**Setting the density of CsPbBr3 (cubic perovskite) by share of Br replaced by Cl**

The density of CsPbBr3 (cubic perovskite) depends on the share of Br replaced by Cl. Target: 4.083 g/cm³, tolerance 0.030 g/cm³. Each run is a MACE-MPA-0 calculation in MACE 0.3.16. Runs are possible at 0, 33.3, 66.7 and 100 % only.

Start at 33.3 %. Result: 4.270 g/cm³. The value is above target. To find the direction, we run at 0 %. Result: 4.429 g/cm³.

A straight line through the last two runs reaches the target at about 72 %. The nearest available setting is 66.7 %. It gives 4.091 g/cm³. This is within the tolerance. The search ends after three runs.

The table gives every run described above, in order of execution.

| share replaced (%) | density (g/cm³) |
|---|---|
| 33.3 | 4.270 |
| 0 | 4.429 |
| 66.7 | 4.091 |